## Finding a crystal with a given electron affinity among films with (11-20) faces

Calculations with HSE06@PBE, run in GPAW 26.7.0, are used here to find which of 12 films with (11-20) faces has an electron affinity of 2.570 eV, within a tolerance of 0.060 eV, testing one candidate at a time. The atomic positions and cell shapes come from an earlier relaxation with PBE, a different method from the one used for the values themselves. The starting point is the band gap of each candidate, which earlier calculations have already supplied:

```
candidate         crystal structure    film  band gap (eV)
Zn2SeS(11-20)                  P3m1   5.9 Å            3.5
AlGa2AsP2(11-20)               P3m1   7.9 Å            1.9
CsRbH2(11-20)                  R-3m   6.6 Å            2.7
Al2AsP(11-20)                   R3m   7.9 Å            2.0
MgZnO2(11-20)                  P3m1   8.2 Å            3.8
ZnBeSe2(11-20)                 P3m1   5.8 Å            3.4
CdS(11-20)                 wurtzite   4.2 Å            3.2
LiAlS2(11-20)                   R3m   3.8 Å            4.6
Zn2CdSe3(11-20)                P3m1   6.2 Å            2.6
Zn2TeS(11-20)                   R3m   4.1 Å            3.5
MgSiN2(11-20)                   R3m   9.3 Å            2.8
AlInAsP(11-20)                  R3m  10.3 Å            1.5
```

Earlier results for films with (11-20) faces show that those with a larger band gap mostly have a smaller electron affinity. This trend guides the choice among the candidates.

1. The first candidate is Zn2CdSe3(11-20), whose electron affinity comes out at 3.796 eV.
2. The result is above the target. Turning to a crystal with a larger band gap, we pick MgZnO2(11-20) (3.8 eV) and get 3.441 eV.
3. To bring the value down toward the target, we take LiAlS2(11-20), with a larger band gap of 4.6 eV. Its result is 2.608 eV.

That result lies within the tolerance, which makes this crystal the one being sought. The search ends after three runs.